One by one, 16 crystals of space group R3m that contain carbon are calculated with r2SCAN+rVV10 in the unnamed plane-wave code, with the goal of finding a density of 3.57 g/cm³ within 0.20 g/cm³.

Each candidate's mean atomic mass, known beforehand, appears in the table below.

| candidate | mean atomic mass (u) |
|---|---|
| Nb4WCN4 | 62.35 |
| Si6PbC7 | 32.84 |
| Si4Ge4Sn3C3 | 56.79 |
| NbSi6C7 | 24.68 |
| HfSiSnC | 84.32 |
| TiTaCN | 63.71 |
| TiVCN | 31.21 |
| GePb4C3 | 117.18 |
| Si2GeC | 35.20 |
| Nb4CrCN4 | 49.17 |
| Si7GeC8 | 22.83 |
| Hf3Si4Ge4C3 | 69.60 |
| VSbC2 | 49.18 |
| ZrSi6C7 | 24.56 |
| Zr3Si4Ge4C3 | 50.90 |
| NbSnPbC | 107.71 |

Earlier results for crystals of space group R3m that contain carbon show that those with a higher mean atomic mass mostly have a higher density. This trend guides the choice among the candidates.

A first calculation on NbSi6C7 yields 3.78 g/cm³. Since the value is too high, we move to a crystal with a lower mean atomic mass, namely Si7GeC8 at 22.83 u. Its result is 3.61 g/cm³. Since this result falls within the tolerance, this is the crystal that was sought, found after two runs.